The target is a band gap of 0.894 eV for HfMoO5 (Pm), within 0.030 eV. To find the strain along [100] under uniaxial stress that gives it, runs with PBE in Quantum ESPRESSO were made. Calculations can only be run at -3, -1.5, 0, +1.5 and +3 %.

The first run, at 0 %, gives 0.602 eV.

Too low so far. A single run cannot show the direction, so the next run is at +3 %, which gives 0.885 eV.

The target is reached at +3 %, with 0.885 eV.